Using the strain along [001] under uniaxial stress to bring the mean nearest-neighbour distance of NaSr2SiI (P4mm) to a chosen value

The question was at which strain along [001] under uniaxial stress the mean nearest-neighbour distance of NaSr2SiI (P4mm) would reach 2.999 Å, within 0.002 Å, and we answered it with PBEsol calculations in VASP. Only the settings -2, -1, 0, +1 and +2 % are admissible for the calculations.

At 0 %, the starting point, the calculation gave 3.018 Å.

Since stretching a crystal usually moves its atoms apart, and our value was too high, we went to -2 % next. It came out at 3.000 Å.

This result was close enough to the target of 2.999 Å, and the search ended after two runs.